# Searching among films with (100) faces for a given ionisation energy

The question is which of 11 films with (100) faces reaches an ionisation energy of 4.90 eV, within 0.10 eV. We answer it by calculating one candidate after the other with PBE in GPAW.

Earlier calculations have already provided the mean nearest-neighbour distance for all candidates. They are collected in the following table.

```json
[
  {"candidate": "AlGa2As3(100)", "crystal structure": "I-4m2", "film": "4.1 Å", "mean nearest-neighbour distance (Å)": 2.43},
  {"candidate": "TiSnAs2Te2(100)", "crystal structure": "Imm2", "film": "3.6 Å", "mean nearest-neighbour distance (Å)": 2.59},
  {"candidate": "Ga3In2As5(100)", "crystal structure": "Imm2", "film": "6.3 Å", "mean nearest-neighbour distance (Å)": 2.53},
  {"candidate": "NbCuO3(100)", "crystal structure": "C2/m", "film": "10.2 Å", "mean nearest-neighbour distance (Å)": 1.88},
  {"candidate": "TiO2(100)", "crystal structure": "C2/m", "film": "11.8 Å", "mean nearest-neighbour distance (Å)": 1.85},
  {"candidate": "AlGa2Sb2As(100)", "crystal structure": "Imm2", "film": "8.6 Å", "mean nearest-neighbour distance (Å)": 2.58},
  {"candidate": "Ga2AsP(100)", "crystal structure": "Pmn2_1", "film": "5.9 Å", "mean nearest-neighbour distance (Å)": 2.41},
  {"candidate": "Mg2Ti3O8(100)", "crystal structure": "C2/m", "film": "14.6 Å", "mean nearest-neighbour distance (Å)": 1.94},
  {"candidate": "SnO2(100)", "crystal structure": "rutile", "film": "9.7 Å", "mean nearest-neighbour distance (Å)": 2.05},
  {"candidate": "KNaSe(100)", "crystal structure": "Pnma", "film": "8.1 Å", "mean nearest-neighbour distance (Å)": 2.98},
  {"candidate": "PbSbBrO2(100)", "crystal structure": "I4mm", "film": "3.9 Å", "mean nearest-neighbour distance (Å)": 2.31}
]
```

Among films with (100) faces, a larger mean nearest-neighbour distance has mostly gone together with a lower ionisation energy in earlier results, and this guides our choice.

We begin with PbSbBrO2(100), for which the calculation gives 5.68 eV. This is too high, so we turn to a crystal with a larger mean nearest-neighbour distance: Ga3In2As5(100), whose mean nearest-neighbour distance is 2.53 Å. It gives 4.97 eV. The search is finished, since this crystal comes close enough to 4.90 eV. It took two runs.